At what pressure does the volume per atom of BiFeO3 (R3c) reach 12.719 Å³, within 0.050 Å³? Calculations with MACE-MPA-0 in MACE 0.3.16 answer this. The choice of settings is fixed. Calculations can be done at 0, 2, 4 and 8 GPa, and at no other values.

We start at 0 GPa. The result is 13.132 Å³. Here the result is too high. It is known that pressure lowers the volume per atom. Following this, we try 2 GPa. It yields 12.861 Å³. Still short of the target. Going further, to 4 GPa, gives 12.624 Å³. At this point the search stops. Neither 2 GPa nor 4 GPa is within the tolerance, although 12.719 Å³ lies between their results. The two are neighbours. Closest is 4 GPa, with 12.624 Å³. Interpolating linearly gives about 3.2 GPa for the target.